# Which of the crystals that contain germanium reaches a chosen formation energy

This section searches 12 crystals that contain germanium for a formation energy of -1.878 eV/atom, with a tolerance of 0.070 eV/atom. We compute the formation energy of one candidate after another with WC in SIESTA 5.4.2.

For every candidate the mean atomic mass is already known. The table gives it.

<table>
<tr><th>candidate</th><th>mean atomic mass (u)</th></tr>
<tr><td>ZrSiGeC (R3m)</td><td>50.99</td></tr>
<tr><td>Ge2SnN4 (R3m)</td><td>45.71</td></tr>
<tr><td>GeO2 (P6_222)</td><td>34.88</td></tr>
<tr><td>SiGe (wurtzite)</td><td>50.36</td></tr>
<tr><td>Ge3N2O3 (Cmc2_1)</td><td>36.74</td></tr>
<tr><td>Sc2GeTe2Se2 (I-4m2)</td><td>82.24</td></tr>
<tr><td>TaNb3Ge2Se2 (C2)</td><td>95.36</td></tr>
<tr><td>SiGe2SnO8 (Imm2)</td><td>35.00</td></tr>
<tr><td>GeSn (zinc blende)</td><td>95.67</td></tr>
<tr><td>Hf5GeN8 (F-43m)</td><td>76.94</td></tr>
<tr><td>LiGePO4 (I-4)</td><td>24.93</td></tr>
<tr><td>Ge2SnTe3 (Immm)</td><td>107.80</td></tr>
</table>

The choice of candidates draws on earlier results for crystals that contain germanium: within this group, a higher formation energy mostly accompanies a higher mean atomic mass.

1. The first candidate is ZrSiGeC, and its formation energy comes out as -0.004 eV/atom.
2. We are above the target and move to LiGePO4, whose mean atomic mass of 24.93 u is lower. This gives -1.945 eV/atom.

This crystal matches the target -1.878 eV/atom and ends the search after two runs.